# Finding the biaxial strain in the (010) plane that gives Si4SnC (Cm) a chosen volume per atom

The question is at which biaxial strain in the (010) plane the volume per atom of Si4SnC (Cm) reaches 19.398 Å³, within 0.030 Å³. Calculations with PBE in VASP are used to answer it. Runs can be carried out at -2.25, -1.5, -0.75 and 0 %, and at no other setting.

The first setting tried is 0 %. It gives 20.002 Å³. The value so far is too high. It is known that stretching a crystal usually gives it more volume. The next run therefore uses -1.5 %, which gives 19.582 Å³. Fitting a straight line through the last two runs suggests about -2.16 %. At -2.25 %, the nearest available setting, the value is 19.379 Å³. The target of 19.398 Å³ is thus met within the tolerance. The search ends after three runs.